Which pressure gives ScAuSn (half-Heusler) a volume per atom of 20.906 Å³, within 0.060 Å³? Calculations with PBEsol in Quantum ESPRESSO will tell us. Before guessing, remember that the setting can only be 0, 1.5, 3 and 6 GPa, because those are the runs we are able to do.

Starting with 0 GPa, the result is 21.990 Å³.

Here is the reasoning. The value is too high, and pressure lowers the volume per atom. Following that, we pick 3 GPa and get 21.398 Å³.

If the change were linear, the target would be at about 5.5 GPa. Nearest to that is 6 GPa, and the run there gives 20.879 Å³.

So we are within the tolerance of the target and can stop here.

Here are all the runs from above, listed in the order they were done.

| pressure (GPa) | volume per atom (Å³) |
|---|---|
| 0 | 21.990 |
| 3 | 21.398 |
| 6 | 20.879 |